Which of 11 crystals of space group Pmn2_1 has a minimum optical phonon frequency of 22 cm⁻¹, within 2 cm⁻¹? This is answered by calculating the minimum optical phonon frequency of one candidate at a time, with PBE in CP2K 2026.2. The following table collects the volume per atom of the candidates, as found in earlier calculations.

| candidate | volume per atom (Å³) |
|---|---|
| InAlN2 | 13.2 |
| TiPdSi2 | 14.7 |
| Ru2SiGe | 14.4 |
| NiPdGe2 | 15.5 |
| Al2AsN | 15.7 |
| Si3Ge | 21.2 |
| AlNiPdBi | 17.8 |
| AlInAsP | 24.9 |
| Al2AsP | 22.2 |
| Ge3C | 17.7 |
| AlTlAsP | 25.8 |

Among crystals of space group Pmn2_1, earlier results suggest that the minimum optical phonon frequency mostly falls as the volume per atom rises. The search uses this to choose the next candidate.

AlNiPdBi is calculated first, with a result of 55 cm⁻¹.

The last result is too high, so a crystal with a larger volume per atom is next: Al2AsP, whose volume per atom is 22.2 Å³. It gives 92 cm⁻¹.

Against the rule of thumb, the result moved away from the target with Al2AsP. The volume per atom does not account for everything, so the search goes on. To bring the result down, the search picks a crystal with a larger volume per atom: AlTlAsP (25.8 Å³). It gives 22 cm⁻¹.

This crystal fits the search, and no further candidates are needed.